# Screening crystals that contain tin for a chosen minimum direct gap

Aim of this series: pick out, from 9 crystals that contain tin, a crystal with a minimum direct gap of 1.87 eV within 0.03 eV, calculating one candidate at a time with HSE06@PBE in GPAW 26.7.0. The crystal structures had been relaxed with PBE+D3(BJ) before these calculations.

Listed below is the mean atomic mass of each candidate, known in advance.

| candidate | mean atomic mass (u) |
|---|---|
| ZrSn2S6 (P-3m1) | 57.89 |
| Sn4Se3S5 (Pm) | 72.67 |
| MgSn3O4 (Cm) | 55.55 |
| Pt2SnSe3S3 (Cm) | 93.55 |
| HfSnSeS3 (P3m1) | 78.73 |
| ZrHfSnSe6 (P3m1) | 95.81 |
| ZnSnO2 (P2_1/m) | 54.02 |
| ZnSnO2 (I4mm) | 54.02 |
| Sn2Se3S (P3m1) | 84.40 |

Guide for the choice: in earlier results for crystals that contain tin, those with a higher mean atomic mass mostly had a smaller minimum direct gap.

1. The search began with Pt2SnSe3S3. Result: 1.21 eV.
2. Below target, so the search went to Sn4Se3S5, whose mean atomic mass of 72.67 u is lower. Result: 1.49 eV.
3. The last result was below the target. Next was ZrSn2S6, chosen for its lower mean atomic mass of 57.89 u, and it gave 2.45 eV.

The search ended without a match. The results so far and the rule guiding the search indicated that the wanted crystal should have a mean atomic mass between 57.89 u and 72.67 u, but none of the untried candidates fell in that range. The closest result was that of Sn4Se3S5, at 1.49 eV.